At which pressure does the density of KI (rock salt) reach 3.694 g/cm³, within 0.040 g/cm³? Calculations with r2SCAN+D3(BJ) in GPAW 26.7.0 answer this. Values are available at 0, 1.5, 3 and 4.5 GPa. Other settings have no entries.

The first run, at 1.5 GPa, gives 3.494 g/cm³. The last value was too low. It is known that pressure raises the density. The next run therefore uses 4.5 GPa, and the result is 3.909 g/cm³.

The last two runs give a linear estimate of about 2.9 GPa. The next run is at 3 GPa, the nearest available setting. It gives 3.721 g/cm³. This is within the tolerance. The search ends here.

All runs from this search are listed below in the order they were made.

```
pressure (GPa),density (g/cm³)
1.5,3.494
4.5,3.909
3,3.721
```